Using revPBE in SIESTA 5.4.2, we calculate the formation energy of 14 crystals that contain tantalum one by one until one reaches -2.758 eV/atom, within 0.090 eV/atom.

For each candidate, the mean nearest-neighbour distance is already known from previous calculations:

```json
[
  {"candidate": "TaCrC2", "structure": "P-6", "mean nearest-neighbour distance (Å)": 2.03},
  {"candidate": "TaNbC", "structure": "P3m1", "mean nearest-neighbour distance (Å)": 2.20},
  {"candidate": "HfTaC2", "structure": "P4/mmm", "mean nearest-neighbour distance (Å)": 2.28},
  {"candidate": "Ta2NbN3", "structure": "P-62m", "mean nearest-neighbour distance (Å)": 2.11},
  {"candidate": "LaTaSi2O8", "structure": "I-4m2", "mean nearest-neighbour distance (Å)": 1.76},
  {"candidate": "TiTaC2", "structure": "P4/mmm", "mean nearest-neighbour distance (Å)": 2.21},
  {"candidate": "TaVO4", "structure": "Cmmm", "mean nearest-neighbour distance (Å)": 2.01},
  {"candidate": "TaNb2VN4", "structure": "R3m", "mean nearest-neighbour distance (Å)": 2.17},
  {"candidate": "TaNbN2", "structure": "Imm2", "mean nearest-neighbour distance (Å)": 2.23},
  {"candidate": "Li2TaNbO6", "structure": "R3", "mean nearest-neighbour distance (Å)": 1.95},
  {"candidate": "Ta2NbVC2", "structure": "P3m1", "mean nearest-neighbour distance (Å)": 2.16},
  {"candidate": "Ti6TaNbSi8", "structure": "Fmmm", "mean nearest-neighbour distance (Å)": 2.61},
  {"candidate": "TiTaNb2N4", "structure": "R3m", "mean nearest-neighbour distance (Å)": 2.18},
  {"candidate": "TaNbP2", "structure": "Imm2", "mean nearest-neighbour distance (Å)": 2.55}
]
```

Within crystals that contain tantalum, the formation energy has mostly been higher where the mean nearest-neighbour distance is larger, according to earlier results. This rule, limited to crystals that contain tantalum, steers the choice of candidates.

The search starts with HfTaC2, which gives -0.850 eV/atom. Because this is too high, we try Li2TaNbO6, which has a smaller mean nearest-neighbour distance (1.95 Å), and obtain -2.575 eV/atom. That is too high, so the next candidate has a smaller mean nearest-neighbour distance: LaTaSi2O8, with 1.76 Å. It gives -2.786 eV/atom. This is close enough to -2.758 eV/atom, so this crystal is the answer to the search.